### Selection of crystals of three elements by bulk modulus

The aim was to find which of 12 crystals of three elements had a bulk modulus of 147.54 GPa, within 6.00 GPa. The bulk modulus was calculated for one candidate at a time with CHGNet 0.3.0 in the chgnet package.

For each candidate, the volume per atom from earlier calculations is given here.

| candidate | structure | volume per atom (Å³) |
|---|---|---|
| Mn3Co2O5 | R-3m | 10.72 |
| KNaH2 | P4/mmm | 18.96 |
| Mn3SeO6 | R-3 | 11.82 |
| SnSiO4 | Cmmm | 10.15 |
| Ba2TiO4 | I4/mmm | 15.86 |
| ScIn3N4 | R3m | 15.78 |
| MgCoF4 | Cmmm | 11.78 |
| HfV3O8 | P2/m | 10.92 |
| Sr3PbO | Pm-3m | 28.42 |
| MoTe2O9 | P4/mmm | 14.19 |
| CrMoO6 | P4/mmm | 13.32 |
| ZrSO | P2_13 | 16.05 |

For crystals of three elements, earlier results indicated that the bulk modulus is mostly lower where the volume per atom is larger. This was used to pick candidates.

The first calculation, for KNaH2, gave a bulk modulus of 16.03 GPa. Since the value was too low, SnSiO4 was calculated next, as its volume per atom of 10.15 Å³ was smaller. The result was 212.71 GPa. A linear estimate from the last two results placed the target near a volume per atom of 13.07 Å³. The closest remaining candidate was CrMoO6, at 13.32 Å³, which gave 151.40 GPa. With this, the crystal matching 147.54 GPa had been found, after three runs.